Among 8 crystals of space group Cm, we seek a band gap of 1.277 eV, within 0.080 eV. Each trial is one LDA calculation in CP2K. Before these calculations, the crystal structures were relaxed with r2SCAN+rVV10. The candidates, with their known mean atomic mass:

| candidate | mean atomic mass (u) |
|---|---|
| Bi3SbTe5Se | 147 |
| Mo4Te3S5 | 77 |
| Mg3GeO4 | 26 |
| Cd3GeO4 | 59 |
| Mg2Ge2Te3Se3 | 81 |
| Ge2Sb4Te5Se3 | 108 |
| GeSn3O4 | 62 |
| AlB2N3 | 15 |

Earlier results for crystals of space group Cm show mean atomic mass and band gap mostly moving in opposite directions: a higher mean atomic mass, a smaller band gap. The next candidate is chosen accordingly.

1. The first candidate is Ge2Sb4Te5Se3, with a band gap of 0.368 eV.
2. This is too low, so a crystal with a lower mean atomic mass comes next: GeSn3O4, with a mean atomic mass of 62 u. It gives 1.272 eV.

The search ends here: this crystal is the one sought, after two runs.